Which of 8 crystals of three elements has a shear modulus of 25.4 GPa, within 1.0 GPa? Calculations with PET-OMat-S+D3(BJ) in UPET 0.3.1 are run for one candidate at a time. Earlier calculations give the mean nearest-neighbour distance of each candidate. The values are listed below.

```
candidate	structure	mean nearest-neighbour distance (Å)
LiZnAs	half-Heusler	2.5360
Sc4Te3S3	Cm	2.6679
Al3SbAs2	C222_1	2.4933
ZrZnI6	R3	2.8446
TiSn2S6	P-3m1	2.5256
TaInC2	P6_3mc	2.0558
GaIn4P5	Cm	2.4738
TaAsBr8	P2/m	2.5208
```

Earlier results for crystals of three elements show that the mean nearest-neighbour distance and the shear modulus mostly move in opposite directions. This trend guides the choice of candidates. The first candidate is LiZnAs. Its shear modulus comes out as 49.5 GPa. Since the result is too high, a candidate with a larger mean nearest-neighbour distance is chosen. ZrZnI6 has a mean nearest-neighbour distance of 2.8446 Å and gives 8.1 GPa. The last two results define a straight line that meets the target at a mean nearest-neighbour distance near 2.7156 Å. The candidate Sc4Te3S3, with 2.6679 Å, comes closest. The calculation gives 22.8 GPa. The search ends without a match. The results so far and the rule that guided the search put the mean nearest-neighbour distance of the wanted crystal between 2.5360 Å and 2.6679 Å. None of the untried candidates falls in that range. The closest result was that of Sc4Te3S3, at 22.8 GPa.